The aim here is to find the biaxial strain in the (001) plane at which the mean nearest-neighbour distance of GaSb (zinc blende) reaches 2.635 Å, within 0.001 Å. This is done with calculations using r2SCAN in VASP. No settings other than -2.4, -1.6, -0.8 and 0 % can be used in the calculations.

The search starts at -0.8 %, where the result is 2.648 Å.

The current result is too high. From physics it is known that stretching a crystal usually moves its atoms apart. Following this, the next run used -2.4 % and gave 2.632 Å.

With the target between the results for -2.4 % and -0.8 %, the setting -1.6 % is tried next. It gives 2.639 Å.

Between -2.4 % and -1.6 % there are no further settings to try, and the target of 2.635 Å lies between their results without either being within the tolerance. The closest result is 2.632 Å, obtained with -2.4 %. A straight line between the two points crosses the target at about -2.06 %.